The lattice parameter a of Os (hcp) should reach 2.751 Å within 0.001 Å. The pressure is varied to find the point. Method: PBE, program: VASP. Calculations can be done for 0, 2, 4 and 6 GPa and for no other settings.

The search starts at 6 GPa, which gives 2.740 Å. Pressure usually shortens the lattice parameters. The value so far is too low. So 4 GPa is tried next. It gives 2.744 Å. A straight line through the last two runs reaches the target at about 0.5 GPa. The nearest available setting is 0 GPa. It gives 2.754 Å. The last two points on a straight line give about 1.2 GPa for the target. The run goes to 2 GPa, the nearest option, and gives 2.749 Å. 0 GPa and 2 GPa are adjacent settings. Their results bracket the target of 2.751 Å. Neither lies within the tolerance. The nearer one is 2 GPa, giving 2.749 Å. The target would be reached at about 1.2 GPa on a straight line between them.